This memo tracks a search over 11 crystals of three elements. Target maximum zone-centre phonon frequency without LO shift: 303.3 cm⁻¹, within 20.0 cm⁻¹. Runs use optB86b-vdW in VASP, one crystal at a time.

For every candidate, the mean atomic mass is known in advance. It is given below.

| candidate | structure | mean atomic mass (u) |
|---|---|---|
| LiCd2Pt | Heusler | 107 |
| Al4PN3 | P-43m | 23 |
| HgGeS | P3m1 | 102 |
| ZrHfO4 | P-4m2 | 56 |
| TaVN2 | P-6m2 | 65 |
| ZnHgSe2 | R3m | 106 |
| GaInS2 | P-6m2 | 62 |
| LiIn2Pt | Heusler | 108 |
| Al2CS | R3m | 25 |
| LaAlO3 | cubic perovskite | 43 |
| Sc2AlN3 | I4/mmm | 26 |

Earlier results for crystals of three elements show that a higher mean atomic mass mostly goes with a lower maximum zone-centre phonon frequency without LO shift. This guides the choice.

1. We start with HgGeS. Result: 360.3 cm⁻¹.
2. Above target. Next candidate: LiCd2Pt, whose mean atomic mass is higher at 107 u. Result: 308.6 cm⁻¹.

This crystal fits the target 303.3 cm⁻¹. The search ends here, after two runs.